# Search among crystals of space group Pmm2 for a target maximum zone-centre phonon frequency without LO shift

The question is which of 13 crystals of space group Pmm2 has a maximum zone-centre phonon frequency without LO shift equal to 632.8 cm⁻¹ to within 20.0 cm⁻¹. Candidates are calculated one after another with PBEsol, using Quantum ESPRESSO.

Each candidate is listed with its mean atomic mass, which does not need to be calculated.

| candidate | mean atomic mass (u) |
|---|---|
| BaSrZrTiO6 | 46 |
| TiMoN2 | 43 |
| ZnCdSeS | 72 |
| Pb2SeS | 131 |
| MnFe3 | 56 |
| CaMgAsBr | 55 |
| Sc2GaInN4 | 41 |
| In4SbAs2P | 95 |
| TaNbP2 | 84 |
| Ga4SbAs2P | 73 |
| ZrHf3 | 157 |
| Al4SbAs2P | 51 |
| Al4As3P | 45 |

Selection rule, valid for crystals of space group Pmm2: a higher mean atomic mass mostly indicates a lower maximum zone-centre phonon frequency without LO shift, according to earlier results.

The first candidate is Al4SbAs2P. Its maximum zone-centre phonon frequency without LO shift is 413.7 cm⁻¹. Since the value falls short of the target, the search moves to a lower mean atomic mass. Sc2GaInN4, at 41 u, gives 623.0 cm⁻¹. The value lies within the tolerance around the target of 632.8 cm⁻¹, so this crystal is the one sought.